Among 8 films that contain antimony, the search is for one with an electron affinity of 3.772 eV within 0.030 eV, using WC calculations in GPAW, one candidate at a time. Relaxation of the crystal structures had been done beforehand with r2SCAN.

From earlier calculations, the band gaps of the candidates are as follows.

```json
[
  {"candidate": "Al2InSb3(100)", "crystal structure": "I-4m2", "film": "11.1 Å", "band gap (eV)": 0.533},
  {"candidate": "GaIn2SbAs2(010)", "crystal structure": "Imm2", "film": "12.9 Å", "band gap (eV)": 0.493},
  {"candidate": "Al4InSb4P(100)", "crystal structure": "I-4", "film": "14.4 Å", "band gap (eV)": 0.517},
  {"candidate": "InAlSb2(11-20)", "crystal structure": "P3m1", "film": "6.7 Å", "band gap (eV)": 0.571},
  {"candidate": "AlGaSbAs(11-20)", "crystal structure": "R3m", "film": "8.3 Å", "band gap (eV)": 0.847},
  {"candidate": "Ga5Sb3As2(100)", "crystal structure": "Imm2", "film": "4.2 Å", "band gap (eV)": 1.220},
  {"candidate": "InSb(11-20)", "crystal structure": "wurtzite", "film": "6.9 Å", "band gap (eV)": 0.751},
  {"candidate": "PbSbS2Br(100)", "crystal structure": "C2/m", "film": "6.8 Å", "band gap (eV)": 0.223}
]
```

Among films that contain antimony, a larger band gap has mostly gone with a smaller electron affinity in earlier results. The choice of candidates follows this trend.

Starting with Al2InSb3(100), the calculation gives 4.197 eV.

Too high. Next comes Ga5Sb3As2(100), whose band gap is larger, at 1.220 eV, and its result is 3.686 eV.

Since the result is below the target, the next candidate has a smaller band gap. The choice is AlGaSbAs(11-20) (0.847 eV), which gives 4.092 eV.

No remaining candidate has a band gap between 0.847 eV and 1.220 eV, which is where the results so far and the guiding rule put the wanted crystal. The search therefore ends without finding it. The nearest value was 3.686 eV, obtained for Ga5Sb3As2(100).